# Finding the biaxial strain in the (110) plane at which VClF2 (P4/mmm) reaches a wanted mean nearest-neighbour distance

This search targets a mean nearest-neighbour distance of 2.081 Å (within 0.001 Å) for VClF2 (P4/mmm), varying the biaxial strain in the (110) plane. All runs use PET-OMat-S in UPET 0.3.1. Runs can be performed at 0, +0.5, +1 and +1.5 %, but not at any intermediate setting.

Starting at 0 %, we obtain 2.078 Å.

The value we have is too low, and stretching a crystal usually moves its atoms apart. This places the next run at +0.5 %, which returns 2.082 Å. That result meets the target of 2.081 Å within the tolerance, and we stop after two runs.